This section looks for the pressure that brings the minimum direct gap of MgSnO2 (P4mm) to 3.37 eV within 0.01 eV. Each run is a PBE0@PBE calculation in GPAW. All structures used here were first relaxed with r2SCAN+D3(BJ). The available settings are 0, 2, 4, 6 and 8 GPa. Nothing in between can be computed.

We start at 0 GPa and get 3.60 eV. The first run, at the outermost setting, gave a value that is too high. With that, the search can only move in one direction. Next comes 4 GPa, with a result of 3.42 eV. From the last two runs, a linear estimate puts the target at roughly 5.1 GPa. We run at 6 GPa, as close as we can get, and obtain 3.37 eV. That is close enough to 3.37 eV, and the search ends after three runs.

For reference, here are all of the runs in the order they were carried out.

| pressure (GPa) | minimum direct gap (eV) |
|---|---|
| 0 | 3.60 |
| 4 | 3.42 |
| 6 | 3.37 |